One at a time, 11 crystals of space group Pnma are calculated with PBE+U in VASP until one reaches a volume per atom of 15.53 Å³, within 0.50 Å³.

The mean atomic mass is already known for every candidate:

```
candidate	mean atomic mass (u)
LaCrO3	48
SrGd2O4	67
MnCdFeO4	41
LiNiPO4	23
YVO3	38
Gd3Ni2Au	131
MgMnGeO4	31
MgCoSnO4	38
ErNiO3	55
EuGaIn4Au	125
EuHoReB2	105
```

Among crystals of space group Pnma, earlier results link a higher mean atomic mass to a larger volume per atom in most cases. The search uses this.

For MgCoSnO4, the first candidate, the volume per atom comes out as 12.15 Å³. Below the target. Next is SrGd2O4, whose mean atomic mass is higher at 67 u, giving 15.59 Å³. The search ends here. This crystal meets the target of 15.53 Å³.